The task: find the share of Al replaced by Ga at which AlCdAsSe (R3m) has a transverse speed of sound of 2.430 km/s, within 0.007 km/s. We use r2SCAN in VASP 6.6.1 for each run. Keep the available settings in mind. They are 0, 33.3, 66.7 and 100 %, and nothing in between.

The first try is at 33.3 %, and it gives 2.380 km/s.

Too low. We do not yet know which way the setting should move. A second run at 100 % gives 2.288 km/s.

That step went the wrong way. So the next run is at 0 %, on the other side. It gives 2.434 km/s.

Good, that is within the tolerance. No more runs are needed.

To hit exactly 2.430 km/s, interpolation between the runs suggests about 2.5 %.